What we set out to find was the share of Cl replaced by Br that brought the refractive index of LaCl3 (P6_3/m) to 2.06 within 0.02, using PBEsol calculations in the unnamed plane-wave code. Only the settings 0, 16.7, 66.7, 83.3 and 100 % are admissible for the calculations.

Our first try was at 83.3 %, which came out at 2.13. That was too high, and from one run we could not tell which way to move, so we ran a second one at 100 %. It gave 2.16.

We drew a straight line through the last two points, which hit the target near 44 %. We ran at 66.7 %, the closest setting we had, and got 2.10. The direction was right, but we had not gone far enough. We continued to 16.7 %, which came out at 2.01. The target, 2.06, fell between the results for 16.7 % and 66.7 %, two settings right next to each other. Neither result was close enough, so the search stopped there. The best we had was 66.7 %, at 2.10. Interpolating linearly, we estimated that the target lay at about 44 %.

The runs we described are gathered here in the order in which we carried them out.

| share replaced (%) | long-wavelength refractive index |
|---|---|
| 83.3 | 2.13 |
| 100 | 2.16 |
| 66.7 | 2.10 |
| 16.7 | 2.01 |